Searching crystals of four elements for a wanted effective electron mass

I looked for a crystal among 12 crystals of four elements whose effective electron mass is 0.306 mₑ, allowing 0.020 mₑ either way, using PBEsol in GPAW on one candidate at a time.

From earlier calculations I already have the minimum direct gap for every candidate, listed below.

```
candidate,structure,minimum direct gap (eV)
K3Ta2NbO9,P4/mmm,2.22
Mg3HgSeS3,P3m1,1.27
SrY2TiO6,R32,2.40
Ba3TiSn2O9,P4/mmm,1.80
NaTlH2O2,Pm,2.28
Cd4Pb4SeS7,Cm,1.56
Al2GaIn2Sb5,Cm,0.41
Hf2SiSnO8,Pm,2.77
Li2MgZnH6,Fm-3m,0.96
MgGeCS,Pmm2,0.58
RbTl2BiI6,Fm-3m,2.47
BaHg2Si2Se7,Pc,1.03
```

The choice is guided by earlier results for crystals of four elements, where a larger minimum direct gap has mostly come with a larger effective electron mass. Starting with RbTl2BiI6, I obtain an effective electron mass of 0.590 mₑ. That is too high, so I take a crystal with a smaller minimum direct gap: Cd4Pb4SeS7, with 1.56 eV. It gives 0.694 mₑ. The result for Cd4Pb4SeS7 moved away from the target, against the rule of thumb, so the minimum direct gap is not all that counts. I continue the search. To bring the value down I go to a smaller minimum direct gap: Al2GaIn2Sb5 at 0.41 eV gives 0.030 mₑ. Going by a straight line through the last two results, the target lies near a minimum direct gap of 0.89 eV. The closest remaining candidate is Li2MgZnH6, at 0.96 eV, which gives 0.295 mₑ. The result is close enough to 0.306 mₑ, which makes this the crystal I was after.